Here it is shown how one of 10 crystals of space group R-3m can be found with a volume per atom within 0.8 Å³ of 25.2 Å³. Each calculation is made with PBE in the unnamed code and covers a single candidate.

For all candidates, the mean atomic mass is known in advance. It is given in the table below.

```
candidate  mean atomic mass (u)
InTe4                     125.0
Si3Sn4                     79.9
SiC3                       16.0
TaH4                       37.0
Zr2MnN2                    53.1
Cd3O2                      73.8
Cs2In                     126.9
Mg2F3                      21.1
SnCl                       77.1
PdOs2F                    126.5
```

The choice of candidates can be guided by earlier results for crystals of space group R-3m. In those, the volume per atom was mostly larger when the mean atomic mass was higher.

The first candidate is Mg2F3, for which a volume per atom of 15.0 Å³ is obtained. The value is too low. The next candidate is therefore TaH4, whose mean atomic mass of 37.0 u is higher, and 9.1 Å³ is found for it. With TaH4, the search has moved away from the target, contrary to the rule of thumb. Mean atomic mass is thus only a rough guide, and further candidates are tried. A higher mean atomic mass should bring the value up, so Cd3O2 is chosen, with 73.8 u. Its result is 18.8 Å³. The result lies below the target. For this reason Si3Sn4 is taken next, as its mean atomic mass is higher (79.9 u). A value of 25.2 Å³ is obtained. Since the result is close enough to the target, 25.2 Å³, this crystal is taken as the answer.